A search was made for the share of Si replaced by Ge at which the lattice parameter a of Si (diamond) equals 5.442 Å to within 0.010 Å, using PBEsol as implemented in GPAW. Calculations are available only at 0, 25, 50, 75 and 100 %, so the search is confined to these settings.

The first calculation, at 25 %, gives 5.497 Å.

To learn how the value responds, a second run at 50 % follows the first, too high, result. It gives 5.558 Å.

Drawing a straight line through the last two points suggests a setting of about 2 %. The calculation at 0 %, the nearest possible value, gives 5.440 Å.

This lies within the tolerance, and the search ended there.